Searching crystals that contain bismuth for a wanted minimum direct gap

Using r2SCAN in the unnamed code, we calculate the minimum direct gap of 10 crystals that contain bismuth, one at a time, until we find one at 3.247 eV within 0.090 eV. Earlier calculations give us a starting point: the formation energy of each candidate, shown in the table below.

| candidate | structure | formation energy (eV/atom) |
|---|---|---|
| Ba2TaBiO6 | C2/m | -2.7698 |
| CaZnBiF | P4/nmm | -1.7735 |
| NaBiS2 | I4_1/amd | -0.8720 |
| LiGe2BiO6 | P4/mmm | -1.5758 |
| ZnBiAsSe | R3m | -0.3257 |
| YNiBi | half-Heusler | -0.7666 |
| YAl2BiO6 | I-42m | -2.9090 |
| Al2In2BiP3 | Amm2 | -0.3229 |
| BaNaHfBiO6 | F-43m | -2.4195 |
| Sr2ScBiO6 | R-3 | -2.6740 |

Earlier results show that, for crystals that contain bismuth, the minimum direct gap is mostly smaller where the formation energy is higher. This is the rule we use to pick candidates.

The first candidate is YNiBi, and its minimum direct gap comes out at 0.888 eV. The value lies below the target, so we turn to YAl2BiO6, whose formation energy of -2.9090 eV/atom is lower. It comes out at 3.256 eV. This is the crystal that meets the target, found after two runs.